Search over biaxial strain in the (010) plane for a target band gap of Y2SiGeO7 (Cm)

It is to be determined at which biaxial strain in the (010) plane the band gap of Y2SiGeO7 (Cm) is 4.33 eV, with a tolerance of 0.01 eV. PBE calculations in GPAW with local orbitals are used for this. For this question, results can be obtained at -1.5, -0.75, 0, +0.75 and +1.5 % only.

A first run was made at 0 %, giving 4.38 eV. A second run at −0.75 % was needed, because the value was too high and one run alone gives no direction. It yielded 4.42 eV.

Drawing a straight line through the last two results gives about +0.94 % for the target. At +0.75 %, the nearest setting available, 4.33 eV was found. This meets the target of 4.33 eV: at +0.75 %, 4.33 eV was obtained, after three runs in all.